## Mean nearest-neighbour distance of ZnSnO3 (R32) as a function of biaxial strain in the (0001) plane

Below, the biaxial strain in the (0001) plane is varied for ZnSnO3 (R32) until its mean nearest-neighbour distance lies within 0.0020 Å of 2.0581 Å. The calculations were done in SIESTA 5.4.2 with PBEsol+D3. Keep in mind that runs exist for -2, -1, 0, +1 and +2 % only.

Starting at 0 %, we obtain 2.0364 Å.

Given that the value is too low and that stretching a crystal usually moves its atoms apart, the appropriate next setting is +1 %. It yields 2.0476 Å.

Drawing a straight line through the last two results, we expect the target at about +1.9 %. The run at +2 %, the nearest setting we can use, gives 2.0581 Å.

This is within the tolerance, so the search stops here.